Calculations with PBEsol in Quantum ESPRESSO 7.5 are used to find the pressure for which YAlO3 (cubic perovskite) attains a change in volume per atom of -2.08 %, to within 0.30 %. The settings considered here are restricted to 5, 10, 15 and 20 GPa.

At 15 GPa, a value of -5.94 % is obtained. This value is too low, and a single run does not show in which direction to proceed, so a second run is made at 10 GPa. It gives -4.16 %. A straight line through the last two runs reaches the target at about 4.2 GPa. The nearest available setting, 5 GPa, gives -2.19 %. The target is thus reached within the tolerance, and the search was completed after three runs.

For reference, the runs discussed above are collected in the table below in the sequence in which they were carried out.

| pressure (GPa) | change in volume (%) |
|---|---|
| 15 | -5.94 |
| 10 | -4.16 |
| 5 | -2.19 |